We search 8 films with (001) faces that contain silicon for a work function of 4.46 eV, within 0.03 eV. Each candidate needs its own calculation. These use PBE in VASP. We start from known values. The table shows the mean nearest-neighbour distance of each candidate, taken from earlier calculations.

```
candidate	crystal structure	film	mean nearest-neighbour distance (Å)
Ru2SiGe(001)	P2_1	4.8 Å	2.45
Ni4PdSi5(001)	–	11 Å, Pd at the surface	2.36
Co2SiGe(001)	P2_1	13.6 Å	2.31
Co2IrRuSi4(001)	–	9 Å, Ru at the surface	2.34
HfPdSi(001)	Pnma	11.4 Å	2.57
TiNiSi(001)	–	7 Å, Ni at the surface	2.39
WSiGe(001)	Cmcm	7.0 Å	2.54
CoPtSi2(001)	P2_1	4.8 Å	2.35
```

For films with (001) faces that contain silicon, earlier results link two properties. A larger mean nearest-neighbour distance mostly comes with a smaller work function. We pick candidates with this in mind. We start with TiNiSi(001). The result is 3.87 eV. The last result is too low. We therefore try Co2SiGe(001), whose mean nearest-neighbour distance of 2.31 Å is smaller. This gives 4.46 eV. This crystal meets the tolerance. The search ends after two runs.